The biaxial strain in the (0001) plane at which Se (P3_121) attains a given minimum direct gap

The question is at which biaxial strain in the (0001) plane the minimum direct gap of Se (P3_121) reaches 0.81 eV, within 0.03 eV. Calculations with GLLB-SC in GPAW provide the answer. The crystal structures used in these calculations had previously been relaxed with PBE+D3(BJ). Only the settings -2, -1, 0, +1 and +2 % can be examined, as the runs are restricted to these values.

At 0 %, the initial run yields 0.97 eV.

The value is too high, but the direction of the required change is not yet known. A calculation at −2 % gives 0.66 eV.

A linear estimate based on the two most recent runs places the target near −1.0 %, so the next calculation is made at −1 %, the closest available setting. It yields 0.82 eV.

This lies within the tolerance, and the search ended there.